Among 13 crystals of space group P-3m1, one with a density of 5.86 g/cm³ is sought, within 0.20 g/cm³. The candidates are calculated one by one with PBEsol in VASP. Each candidate has a known mean atomic mass. These values are listed here.

```
candidate     mean atomic mass (u)
Hf3Ti3Al6C10                  43.7
Ge2SnSe3                      83.5
CoAuSn2                      123.3
ScAlCu2O4                     32.9
AlGaIn2O6                     42.2
Zn3Te2Se                      88.4
Ti2CN4                        23.4
SrHfCl2                       84.3
Mn2CoNiSi2                    47.3
NiRh2Ge3                      80.4
Rb2CuSbBr6                    83.6
PtMoTe4                      133.6
ScGa3Cu4O8                    39.8
```

For crystals of space group P-3m1, earlier data link mean atomic mass and density. A higher mean atomic mass mostly comes with a higher density. The search follows this link.

1. The search starts with AlGaIn2O6. The result is 6.23 g/cm³.
2. The value is too high. The next crystal, ScAlCu2O4, has a lower mean atomic mass of 32.9 u. The result is 4.84 g/cm³.
3. By a straight line through the last two results, the target lies near a mean atomic mass of 39.7 u. The next candidate is ScGa3Cu4O8, with 39.8 u. It gives 5.81 g/cm³.

The search is complete after three runs. This crystal meets the target.